**Which of the chlorine-doped crystals reaches a wanted change in volume per atom**

Among 16 chlorine-doped crystals, I search for a change in volume per atom of 1.898 % within 0.200 %, using r2SCAN in the unnamed plane-wave code for one candidate after another. For each candidate, the distance to the site's neighbours is available from earlier calculations:

```json
[
  {"candidate": "TiTa3C4", "crystal structure": "Pm-3m", "defect": "Cl-doped, cell of 32 atoms", "mean distance to neighbours (Å)": 2.49},
  {"candidate": "MgCu2SiS4", "crystal structure": "Pmn2_1", "defect": "Cl-doped, cell of 32 atoms", "mean distance to neighbours (Å)": 2.53},
  {"candidate": "AlAgTe2", "crystal structure": "I-42d", "defect": "Cl-doped, cell of 32 atoms", "mean distance to neighbours (Å)": 2.92},
  {"candidate": "Al2O3", "crystal structure": "R-3c", "defect": "Cl-doped, cell of 40 atoms", "mean distance to neighbours (Å)": 2.22},
  {"candidate": "Ni3P", "crystal structure": "I-4", "defect": "Cl-doped, cell of 32 atoms", "mean distance to neighbours (Å)": 2.41},
  {"candidate": "PdS", "crystal structure": "P4_2/m", "defect": "Cl-doped, cell of 32 atoms", "mean distance to neighbours (Å)": 2.44},
  {"candidate": "CdAs2", "crystal structure": "I4_122", "defect": "Cl-doped, cell of 24 atoms", "mean distance to neighbours (Å)": 3.05},
  {"candidate": "Ba4Se3S5", "crystal structure": "P1", "defect": "Cl-doped, cell of 36 atoms", "mean distance to neighbours (Å)": 2.88},
  {"candidate": "Nb2CN", "crystal structure": "P-6m2", "defect": "Cl-doped, cell of 48 atoms", "mean distance to neighbours (Å)": 2.38},
  {"candidate": "Zr2CN", "crystal structure": "R-3m", "defect": "Cl-doped, cell of 32 atoms", "mean distance to neighbours (Å)": 2.54},
  {"candidate": "WC", "crystal structure": "Immm", "defect": "Cl-doped, −1.5% biaxial strain in the (110) plane, cell of 32 atoms", "mean distance to neighbours (Å)": 2.49},
  {"candidate": "Ag2HgSiSe2S2", "crystal structure": "C2", "defect": "Cl-doped, cell of 32 atoms", "mean distance to neighbours (Å)": 2.11},
  {"candidate": "Cd8Se3S5", "crystal structure": "P3m1", "defect": "Cl-doped, cell of 48 atoms", "mean distance to neighbours (Å)": 2.80},
  {"candidate": "BaScCuSe3", "crystal structure": "Cmcm", "defect": "Cl-doped, cell of 36 atoms", "mean distance to neighbours (Å)": 2.83},
  {"candidate": "InP", "crystal structure": "rock salt", "defect": "Cl-doped, cell of 32 atoms", "mean distance to neighbours (Å)": 2.89},
  {"candidate": "CdGeP2", "crystal structure": "I-42d", "defect": "Cl-doped, cell of 32 atoms", "mean distance to neighbours (Å)": 2.77}
]
```

For chlorine-doped crystals, a larger distance to the site's neighbours has mostly gone with a smaller change in volume per atom in earlier results, and this guided my choice.

I start with Cl-doped CdAs2, whose change in volume per atom comes out at -1.612 %. The result is too low. I move to a smaller distance to the site's neighbours and try Cl-doped TiTa3C4 (2.49 Å), which gives 3.716 %. A straight line through the last two results puts the target at a distance to the site's neighbours of about 2.68 Å. Of the remaining candidates, Cl-doped CdGeP2 comes nearest (2.77 Å), and it gives 1.827 %. With this result, the search is complete. This is the crystal I was after.